I search for the biaxial strain in the (0001) plane that gives Sc2Ga2InN5 (R-3m) a volume per atom of 11.521 Å³, within 0.020 Å³. The runs use PBE in VASP. Keep in mind that the setup allows 0, +0.75, +1.5 and +2.25 % and nothing else.

The first result, at 0 %, is 11.122 Å³. At this point the result is too low, and stretching a crystal usually gives it more volume. That points to +1.5 %, and the run there gives 11.385 Å³. From the last two runs, a linear estimate gives about +2.28 %. The nearest available setting is +2.25 %, and there I get 11.517 Å³. It falls within the tolerance, which ends the search after three runs.